### Searching crystals of space group Amm2 for a crystal with a given effective electron mass

We search 13 crystals of space group Amm2 for one with an effective electron mass of 0.475 mₑ, within 0.010 mₑ, and calculate the effective electron mass with r2SCAN+D3(BJ) in VASP 6.6.1 for one candidate at a time.

The following table collects the minimum direct gap of the candidates from earlier calculations.

```
candidate,minimum direct gap (eV)
AlBAsN,2.719
Al3B5N8,3.090
GaB5P3N3,0.797
B3PN2,1.179
NbInF8,4.908
Al3PN2,1.099
MgZn2CdO4,1.161
B2PN,1.411
MgCd2SnO4,0.853
InBAsN,1.284
InB5P3N3,0.692
GaBAsN,1.971
AlB5P3N3,0.831
```

The choice follows a trend from earlier results for crystals of space group Amm2: where the minimum direct gap is larger, the effective electron mass is mostly larger.

For Al3B5N8, the first candidate, we get 0.520 mₑ. To bring the value down, we take AlBAsN, a crystal with a smaller minimum direct gap of 2.719 eV. The result is 0.521 mₑ. Against the rule of thumb, AlBAsN takes us further from the target. The minimum direct gap is clearly not all that counts, and we go on. To bring the value down, we take GaBAsN, a crystal with a smaller minimum direct gap of 1.971 eV. The result is 0.577 mₑ. For GaBAsN, the value moves the wrong way despite its minimum direct gap. So minimum direct gap is not the only factor, and the search continues. To bring the value down, we take B2PN, a crystal with a smaller minimum direct gap of 1.411 eV. The result is 0.477 mₑ. This crystal is the one the search looks for, so it ends here.